Matching the mean nearest-neighbour distance of CsVBr3 (P6_3/mmc) to a target through the biaxial strain in the (0001) plane

Using GPAW and PBEsol, we sought the biaxial strain in the (0001) plane at which the mean nearest-neighbour distance of CsVBr3 (P6_3/mmc) comes to 2.8165 Å, with a tolerance of 0.0030 Å. We can run at -3, -1.5, 0, +1.5 and +3 % and at no other setting.

The first run, at -3 %, gives 2.8021 Å. Because stretching a crystal usually moves its atoms apart, a result that is too low points to 0 %. That run gives 2.8307 Å. A straight line through the last two runs reaches the target near -1.5 %. The nearest available setting, -1.5 %, gives 2.8167 Å. That matches 2.8165 Å within tolerance, so the search stops here, after three runs.